Finding a wanted work function among films with (100) faces

Find one of 11 films with (100) faces whose work function is 4.72 eV, within 0.06 eV. You compute the candidates one after another using PBE in VASP.

Earlier calculations give the mean nearest-neighbour distance for every candidate. We collect these values in the following table.

```
candidate,crystal structure,film,mean nearest-neighbour distance (Å)
HfW(100),Cmmm,8.3 Å,2.743
CoPdO2(100),R-3m,7.2 Å,1.909
LiAl3(100),I4/mmm,6.1 Å,2.786
Zr2Zn(100),–,"8 Å, Zn at the surface",2.922
NbMo(100),Cmmm,12.9 Å,2.719
PdPtSi2(100),Pmn2_1,3.6 Å,2.433
TaMnSi4(100),C2/m,11.7 Å,2.481
Na2Fe2SnAs(100),–,"8 Å, Sn at the surface",2.577
Cu6Pt(100),C2/m,8.6 Å,2.526
Na2ZnHgSb2(100),–,"9 Å, Hg at the surface",2.941
LaSi2(100),I4_1/amd,6.5 Å,2.600
```

The choice follows a trend from earlier results for films with (100) faces. Where the mean nearest-neighbour distance is larger, the work function is mostly smaller.

The search begins with CoPdO2(100). The calculation yields a work function of 4.93 eV. Since the value exceeds the target, PdPtSi2(100) comes next, with a larger mean nearest-neighbour distance of 2.433 Å. It gives 4.93 eV. The result lies above the target. You move to a larger mean nearest-neighbour distance and pick Cu6Pt(100) (2.526 Å), which yields 4.56 eV. A straight line through the last two results puts the target at a mean nearest-neighbour distance of about 2.486 Å. Of the candidates left, TaMnSi4(100) comes nearest with 2.481 Å, and it gives 4.60 eV. The search ends here without a match. The results so far and the rule that guides the search place the mean nearest-neighbour distance of the wanted crystal between 2.433 Å and 2.481 Å, but none of the untried candidates lies in that range. The closest result is that of TaMnSi4(100), at 4.60 eV.